**Matching a target density within crystals that contain sulfur**

The aim is to find, among 10 crystals that contain sulfur, a crystal with a density of 3.070 g/cm³, to within 0.200 g/cm³. Each candidate is calculated in turn with PET-OMAD-S+D3(BJ) in UPET. The table shows the mean atomic mass, which is known for all candidates.

| candidate | structure | mean atomic mass (u) |
|---|---|---|
| H2SO3 | P1 | 14 |
| Zn2BeSeS2 | I-4m2 | 47 |
| WMoSe3S | Pmn2_1 | 91 |
| WMoSe2S2 | P-6m2 | 84 |
| ZrS2 | P4_2/nmc | 52 |
| WTeS | R3m | 114 |
| Mg2ZnCdS4 | P3m1 | 44 |
| ZnHgS2 | P3m1 | 83 |
| SiS2 | CdI2 type | 31 |
| In8Se5S3 | Cm | 88 |

For crystals that contain sulfur, earlier results show mean atomic mass and density mostly rising together: a higher mean atomic mass usually means a higher density. I pick candidates accordingly. My first run is for WMoSe3S. The density is 8.354 g/cm³. Above the target, so the next candidate should have a lower mean atomic mass. SiS2, at 31 u, gives 3.047 g/cm³. This crystal meets the target, which ends the search after two runs.